Problem: from 10 crystals of space group P-4m2 that contain phosphorus, find a crystal with a minimum direct gap of 2.379 eV (tolerance 0.080 eV). The minimum direct gap is computed with PBE0 in PySCF for one candidate at a time. Structural relaxation preceded the calculations and was done with PBEsol. The following table gives the known mean atomic mass of every candidate.

<table>
<tr><th>candidate</th><th>mean atomic mass (u)</th></tr>
<tr><td>Al4AsP3</td><td>34.5</td></tr>
<tr><td>Ga2PN</td><td>46.1</td></tr>
<tr><td>AlBP2</td><td>24.9</td></tr>
<tr><td>Ga2SbP</td><td>73.0</td></tr>
<tr><td>GaAlP2</td><td>39.7</td></tr>
<tr><td>Al3InAs2P2</td><td>50.9</td></tr>
<tr><td>Ga2AsP</td><td>61.3</td></tr>
<tr><td>In3CuP2Te2</td><td>90.6</td></tr>
<tr><td>In2SbP</td><td>95.6</td></tr>
<tr><td>Al2SbP</td><td>51.7</td></tr>
</table>

For crystals of space group P-4m2 that contain phosphorus, earlier results suggest that a higher mean atomic mass usually comes with a smaller minimum direct gap, so the choice follows that trend.

1. First, GaAlP2 is calculated, with a minimum direct gap of 3.113 eV.
2. The result is above the target. The next candidate should have a higher mean atomic mass, and Ga2AsP (mean atomic mass 61.3 u) gives 2.563 eV.
3. A straight line through the last two results puts the target at a mean atomic mass of about 68.5 u. Of the remaining candidates, Ga2SbP comes nearest (73.0 u) and gives 1.452 eV.

After three runs, the search stops. The guiding rule, applied to the results so far, calls for a mean atomic mass between 61.3 u and 73.0 u, and no candidate that remains untried has a mean atomic mass in that interval. The nearest value was found for Ga2AsP: 2.563 eV.